The aim here is to find the strain along [010] under uniaxial stress at which TiCoPt2Si4 (Pm) attains a volume per atom of 14.41 Å³, to within 0.01 Å³. The answer comes from calculations with MACE-MPA-0, run in MACE. Within this study, a crystal can be computed at -1.5, -0.75, 0, +0.75 and +1.5 % only.

At 0 %, the starting point, the calculation returns 14.47 Å³.

It is well established that stretching a crystal usually gives it more volume. As the current result was too high, the setting -0.75 % was the sensible next choice, and it returned 14.44 Å³.

A linear estimate from the two most recent results points to roughly -1.50 %. The closest setting that can be used is -1.5 %, and it yields 14.41 Å³.

With this result inside the tolerance, the search is complete after three runs.

For reference, all of the runs discussed so far are collected in the following table, in the sequence in which they were made.

```
strain (%)	volume per atom (Å³)
0	14.47
-0.75	14.44
-1.5	14.41
```